The task is to find the strain along [001] under uniaxial stress at which Hf8N5 (P-4m2) has a mean nearest-neighbour distance of 2.2154 Å, within 0.0006 Å, using r2SCAN calculations in VASP. Not every setting is open to calculation. Runs can be carried out at 0, +1.2, +2.4 and +3.6 % only.

Starting at 0 %, the calculation gives 2.2073 Å.

The result so far is too low, and physics points the way: stretching a crystal usually moves its atoms apart. Moving accordingly to +2.4 % gives 2.2174 Å.

The runs at 0 % and +2.4 % enclose the target, so the search moves to +1.2 %, between them, where the value is 2.2158 Å.

With that, the target of 2.2154 Å is met within the tolerance after three runs.